### Matching a target ionisation energy within sheets that contain molybdenum

Using PBEsol in GPAW, candidates among 15 sheets that contain molybdenum are calculated one by one until one has an ionisation energy within 0.10 eV of 5.07 eV.

The mean nearest-neighbour distance of each candidate is known from earlier calculations:

| candidate | mean nearest-neighbour distance (Å) |
|---|---|
| W3MoS8 | 2.3969 |
| WMo2S6 | 2.3938 |
| Mo3Te2Se4 | 2.5579 |
| W3MoTe8 | 2.7048 |
| WMoTe2S2 | 2.5009 |
| MoO3 | 1.7509 |
| CdMoSeO6 | 1.8039 |
| CdMoTeO6 | 1.8590 |
| Mo2SeS3 | 2.4095 |
| MoS3 | 2.1899 |
| CdMoSO6 | 1.7436 |
| WMoS2O2 | 2.1369 |
| HfMoSnS6 | 2.4500 |
| WMoO4 | 2.0193 |
| WMo3Se8 | 2.5166 |

Guide for the choice: in earlier results for sheets that contain molybdenum, the ionisation energy is mostly lower where the mean nearest-neighbour distance is larger.

Starting with WMoS2O2, the result is 5.55 eV. Since the value is too high, the search moves to a larger mean nearest-neighbour distance. The choice is MoS3 (2.1899 Å), which gives 6.08 eV. Against the rule of thumb, MoS3 moved the value away from the target. The mean nearest-neighbour distance alone does not decide, and the search goes on. Since the value is too high, the search moves to a larger mean nearest-neighbour distance. The choice is HfMoSnS6 (2.4500 Å), which gives 5.76 eV. To bring the value down, Mo3Te2Se4 is taken next, since its mean nearest-neighbour distance is larger (2.5579 Å). The result is 5.13 eV. Since this result meets the target within the tolerance, this crystal is the answer.